Calculations with SevenNet-0, performed in SevenNet, are used to determine the pressure at which the volume per atom of SnTeO4 (Cmmm) equals 12.6 Å³ to within 0.1 Å³. Calculations are available only at the following settings: 0, 5, 10 and 15 GPa.

A first calculation is made at 0 GPa and returns 13.6 Å³. The result up to this point is too high. Given that pressure lowers the volume per atom, the setting 5 GPa is examined next. It gives 13.2 Å³. The direction of the last step was correct, but its size was insufficient. At 15 GPa, further along, the result is 12.6 Å³. This is within the tolerance around the target, and no further runs are needed. The search required three runs in total.